Target: minimum direct gap of 3.9 eV, tolerance 0.1 eV. Candidates: 8 films that contain oxygen. Method: PBE. Program: CP2K 2026.2. Calculations are made one candidate at a time.

Values of mean nearest-neighbour distance for all candidates are available from earlier calculations and are given in the table.

```
candidate	crystal structure	film	mean nearest-neighbour distance (Å)
ZrSiO4(001)	I4_1/a	8.0 Å	1.746
ZnO(10-10)	wurtzite	8.5 Å	1.930
CaTiTeO2(11-20)	P3m1	7.3 Å	2.111
SiGeN2O(100)	–	10 Å, N at the surface	1.690
LaLuO3(11-20)	P3m1	7.5 Å	2.195
SiO2(100)	P4_12_12	7.5 Å	1.628
GeO2(100)	P4_12_12	7.4 Å	1.765
SiGeO4(010)	Cmmm	9.2 Å	1.817
```

The choice is guided by earlier results for films that contain oxygen: in these, the minimum direct gap is mostly smaller where the mean nearest-neighbour distance is larger.

The search begins with CaTiTeO2(11-20), which gives 1.0 eV. Below target. Selecting a smaller mean nearest-neighbour distance: ZrSiO4(001), mean nearest-neighbour distance 1.746 Å, result 4.1 eV. The two most recent results, on a straight line, reach the target at a mean nearest-neighbour distance of approximately 1.770 Å. Calculated next: GeO2(100) (1.765 Å), with 2.5 eV. Search terminated without result. From the results so far and the search rule, the sought crystal should have a mean nearest-neighbour distance between 1.746 Å and 1.765 Å. None of the untried candidates falls in this interval. Closest value obtained: 4.1 eV, for ZrSiO4(001).